Wanted is the biaxial strain in its plane at which the ionisation energy of ZrPbBr6 (single layer) comes to 7.467 eV, give or take 0.010 eV. The answer comes from calculations with rSCAN in GPAW. The structures were relaxed with r2SCAN before these calculations. Runs are possible only at -3, -1.5, 0, +1.5 and +3 %.

The search begins at 0 %, which gives 7.340 eV. The value is too low. A single run gives no direction, so the next try is at -3 %. The result is 7.194 eV.

A linear estimate from the last two runs puts the target at about +2.6 %. The closest setting on offer is +3 %. It gives 7.470 eV. This is within the tolerance of the target. The search ends with three runs in total.